The question is at which share of O replaced by S the formation energy of YCd4SbO4 (P4/mmm) reaches -1.0263 eV/atom, within 0.0300 eV/atom. I answered it with PBE calculations in VASP. The settings available are 0, 25, 50, 75 and 100 %. No other values can be run.

I started at 0 %, which gives -1.2163 eV/atom.

Too low on the first try, and that try was already at one end of the range. So the remaining candidates all lie on one side, and the next run uses 50 %, giving -0.7896 eV/atom.

From the last two results, a straight line hits the target at roughly 22 %. The nearest setting, 25 %, gives -1.0181 eV/atom.

That meets the target within the tolerance, and the search ends here.

Here is the full list of runs, in the order I ran them:

```
share replaced (%),formation energy (eV/atom)
0,-1.2163
50,-0.7896
25,-1.0181
```